### Choosing a crystal with a set formation energy from a group of crystals that contain lutetium

The question was which of 13 crystals that contain lutetium would reach a formation energy of -3.36 eV/atom, to within 0.10 eV/atom. To answer it, the formation energy was calculated for one candidate after another with PBEsol, using VASP. For each candidate, the volume per atom was known from earlier calculations. The values were as follows.

```
candidate	structure	volume per atom (Å³)
LuBr2	fluorite	26.0
LuVIn	Fmm2	20.7
SrLuCuS3	Cmcm	20.3
LuCuIN	P3m1	19.3
Lu2TaNbO8	I-4m2	14.0
LaLuY2O6	P3m1	13.6
LuSc2BiO6	P4/mmm	12.7
Lu6ZnPbC2	P4/mmm	20.7
LuYO3	P-3m1	12.7
BaLu2Ta	P-6m2	27.7
Lu6AlGaO12	R-3	12.5
CsLu2AsC	P4mm	31.7
LaLuSe3	Pnma	26.4
```

Since earlier results for crystals that contain lutetium mostly paired a larger volume per atom with a higher formation energy, this was used to decide which candidate to try. The search began with CsLu2AsC. Its formation energy came out as -0.36 eV/atom. To bring the value down, a candidate with a smaller volume per atom was needed. The choice was LuCuIN, at 19.3 Å³, and its result was -0.92 eV/atom. This was too high, so a crystal with a smaller volume per atom was chosen next: Lu6AlGaO12, whose volume per atom was 12.5 Å³. It gave -3.36 eV/atom. The result for Lu6AlGaO12 was -3.36 eV/atom, which met the target of -3.36 eV/atom. The search took three runs.